Using PET-OMat-S in UPET, we look for the biaxial strain in the (001) plane that brings the volume per atom of MnCoNiPt (Pmmm) to 13.076 Å³, allowing a tolerance of 0.030 Å³. Calculations are available only at the following settings: 0, +1.5, +3 and +4.5 %.

Starting at 0 %, the result is 12.519 Å³. The current value is too low, and the physics offers a clear guide here: stretching a crystal usually gives it more volume. Following this, the search turns to +1.5 %, where the value is 12.721 Å³. From a linear estimate based on the last two runs, the target should lie near +4.1 %. A run at the nearest available setting, +4.5 %, gives 13.082 Å³. This meets the target of 13.076 Å³ within the tolerance, which concludes the search after three runs.